**Tuning the volume per atom of Cd3Hg3Te5Se (Cm) through the strain along [100] under uniaxial stress**

Using PET-MAD-S 1.6+D3(BJ) in UPET 0.3.1, we seek the strain along [100] under uniaxial stress for which the volume per atom of Cd3Hg3Te5Se (Cm) comes to 33.620 Å³, allowing a tolerance of 0.010 Å³. Runs were possible at -1, 0, +1 and +2 % and at no other settings, which limits the question to these points.

Starting at 0 %, the calculation returns 33.710 Å³. The value so far was too high. Because stretching a crystal usually gives it more volume, the next run used -1 %, which gave 33.614 Å³. This meets the target of 33.620 Å³ within the tolerance, and the search stops. By interpolation between the runs, the setting for exactly 33.620 Å³ is about -0.94 %.